To find the biaxial strain in the (0001) plane that gives Al2GaN3 (P3m1) a band gap of 4.297 eV (within 0.010 eV), I ran a series of HSE06 calculations in VASP. Before these calculations, the structures had been relaxed with a different method, PBEsol. Runs can be set up at -3, -2, -1 and 0 %, but not at any setting other than these.

The first calculation is at -3 % and yields 4.069 eV. At an end of the range, the first value was too low. There is nothing further out to try, so the search steps inward to -1 %, where the value is 4.234 eV.

The linear estimate from the last two runs is about -0.2 %. The nearest setting I can use is 0 %, and it gives 4.292 eV. That falls within the tolerance around the target, which ends the search.